Among 11 crystals of space group Cm I want to find one with a minimum optical phonon frequency of 86.7 cm⁻¹, within 3.0 cm⁻¹. The minimum optical phonon frequency is computed with PET-OMat-S in UPET 0.3.1 for one candidate after another. Earlier calculations give me the bulk modulus for each candidate, as follows.

```
candidate     bulk modulus (GPa)
In2B3Sb3As2                   52
Sc2Nb2AgAu                   103
Al3Ga2Sb2As3                  56
Ga2In2Te5S                    18
CoNi2RuSi8                   157
Ge5C3                        106
Al3InSb3As                    49
YAlIn2N4                     126
TaAl2SbO8                    173
WMo2C3                       355
MgCu5S6                       75
```

I rely on a pattern seen earlier for crystals of space group Cm: those with a higher bulk modulus mostly show a higher minimum optical phonon frequency. The first candidate is MgCu5S6. It gives 61.6 cm⁻¹. The result is too low. The next candidate should have a higher bulk modulus, so I take YAlIn2N4, with 126 GPa, and obtain 88.7 cm⁻¹. That is within the tolerance, so this is the crystal I was looking for.